For WMoO6 (P4/mmm) I look for the pressure at which the mean nearest-neighbour distance comes to 1.875 Å, within 0.001 Å, using LDA calculations in VASP. My calculations are limited to the following settings: 0, 2.5, 5 and 7.5 GPa.

At 0 GPa I obtain 1.888 Å. The value so far is too high. Since pressure usually brings the atoms closer together, I move to 5 GPa, which gives 1.876 Å. This is close enough to the target of 1.875 Å, and the search ends after two runs.